The question was which of 12 crystals of space group C2/m has a mean nearest-neighbour distance of 2.120 Å, within 0.030 Å. The mean nearest-neighbour distance was calculated with PBE in VASP, for one candidate at a time.

Known values of the mean atomic mass for all candidates are listed below.

```
candidate     mean atomic mass (u)
Sr4MgZnB4O12                    31
MnCo3                           58
ScAl2In2N5                      40
Sr2NbInN4                       55
Sc2Si2O7                        23
ZrHf3O8                         63
TaW3Si6Ge2                      87
Cd2Sn3O8                        55
VO2                             28
TaV3O8                          38
Al2In2SiO8                      34
Na3HF2                          18
```

Among crystals of space group C2/m, earlier results indicate that the mean nearest-neighbour distance is mostly larger where the mean atomic mass is higher. This served as a guide in the search.

The first calculation was done for Sc2Si2O7 and gave a mean nearest-neighbour distance of 1.724 Å.

Too low, so the search moved to a higher mean atomic mass, choosing Sr2NbInN4 at 55 u. It gave 2.294 Å.

The last two results, joined by a straight line, reach the target at a mean atomic mass of about 45 u. The candidate nearest to this, ScAl2In2N5 (40 u), gave 2.129 Å.

This crystal is therefore the one that was looked for, and the search was ended there.